## Screening crystals that contain lutetium for a chosen formation energy

We have 11 crystals that contain lutetium, and we want the one whose formation energy comes to -3.25 eV/atom, give or take 0.10 eV/atom. Each candidate gets its own PBE calculation in VASP 6.6.1. Here is the mean atomic mass of each candidate, known before the search starts.

```json
[
  {"candidate": "Lu2Fe21B6", "structure": "Fm-3m", "mean atomic mass (u)": 54.74},
  {"candidate": "LuBO3", "structure": "R-3c", "mean atomic mass (u)": 46.76},
  {"candidate": "Lu2InFe2", "structure": "P4/mbm", "mean atomic mass (u)": 115.29},
  {"candidate": "LuScTa2O8", "structure": "C2", "mean atomic mass (u)": 59.15},
  {"candidate": "Lu2Ni12P7", "structure": "P-6", "mean atomic mass (u)": 60.53},
  {"candidate": "Lu2FeAs2", "structure": "Cmc2_1", "mean atomic mass (u)": 111.13},
  {"candidate": "LaLu2SbO6", "structure": "R32", "mean atomic mass (u)": 70.66},
  {"candidate": "Lu12V3In2", "structure": "I4/mmm", "mean atomic mass (u)": 146.01},
  {"candidate": "Lu2AlGaIn2N6", "structure": "Pm", "mean atomic mass (u)": 63.36},
  {"candidate": "LuYIr6B3C", "structure": "P-6m2", "mean atomic mass (u)": 121.80},
  {"candidate": "LuAg2", "structure": "I4/mmm", "mean atomic mass (u)": 130.24}
]
```

To choose the next candidate, we lean on earlier results for crystals that contain lutetium, which show that those with a higher mean atomic mass mostly have a higher formation energy.

We start with LuAg2, and its formation energy comes out as -0.32 eV/atom. Too high. LuBO3, whose mean atomic mass is 46.76 u, is lower in mean atomic mass and gives -3.16 eV/atom. That matches the target of -3.25 eV/atom, and we can stop after two runs.